The task is to identify which of 11 crystals that contain zinc has a minimum direct gap of 0.66 eV, within 0.10 eV. The minimum direct gap is calculated with HSE06 in the unnamed plane-wave code, one candidate at a time.

The candidates and their volume per atom, as known from earlier calculations, are given in the table below.

| candidate | structure | volume per atom (Å³) |
|---|---|---|
| ZnWN2 | P6_3/mmc | 9.761 |
| Zn4CdTe4Se | Imm2 | 28.948 |
| ZnGaAgSe3 | Cm | 24.492 |
| Zn2GaAgTe4 | I-42m | 29.918 |
| Zn2HgTe3 | I2_12_12_1 | 27.812 |
| ZnInCuSe3 | Cm | 24.319 |
| Mg2ZnC3N6 | C2/m | 10.859 |
| Ba3ZnN2O | P4/mmm | 22.052 |
| Cu2ZnSnSe4 | I-42m | 23.419 |
| Mg2ZnCd2S5 | Imm2 | 23.184 |
| Y2ZnNiO6 | R-3 | 10.707 |

Among crystals that contain zinc, a larger volume per atom has in earlier results mostly gone with a smaller minimum direct gap, and the selection is guided accordingly.

The first candidate is ZnGaAgSe3, with a calculated minimum direct gap of 1.10 eV. As the result exceeds the target, the next candidate should have a larger volume per atom. Zn2HgTe3, at 27.812 Å³, is chosen and yields 0.62 eV. This crystal therefore meets the target of 0.66 eV, and the search concludes after two runs.